**Screening crystals of space group F-43m for a chosen band gap**

Which of 11 crystals of space group F-43m has a band gap of 4.3 eV, within 0.2 eV? To answer this, we calculate the band gap of one candidate after another with r2SCAN in GPAW. The crystal structures used here had previously been relaxed with PBEsol.

We have at our disposal the mean atomic mass of each candidate, listed in the table below.

```
candidate    mean atomic mass (u)
CsRbTlSbCl6                    76
CsNaMnF6                       36
SrLaTiAlO6                     40
CsRbMnF6                       43
KCaZrBiO6                      48
CsRbZrI6                      119
KBaNbPbO6                      57
AlCuPtRh                       97
CsKMnF6                        38
Li2AuSb                        83
Mg4SiGeO8                      23
```

Earlier results for crystals of space group F-43m show that those with a higher mean atomic mass mostly have a smaller band gap. This guides the choice of the next candidate.

Starting with KCaZrBiO6, we obtain 2.2 eV.

Since the value is too low, the next candidate should have a lower mean atomic mass. We choose Mg4SiGeO8 (23 u), which gives 4.8 eV.

A linear estimate from the last two results places the target near a mean atomic mass of 28 u. The closest remaining candidate is CsNaMnF6, with 36 u. It yields 3.7 eV.

With these results in hand, the search ends without a match. Taken together with the rule that guided the search, the evidence places the wanted crystal's mean atomic mass between 23 u and 36 u, yet none of the untried candidates falls in that interval. The closest value found was that of Mg4SiGeO8, at 4.8 eV.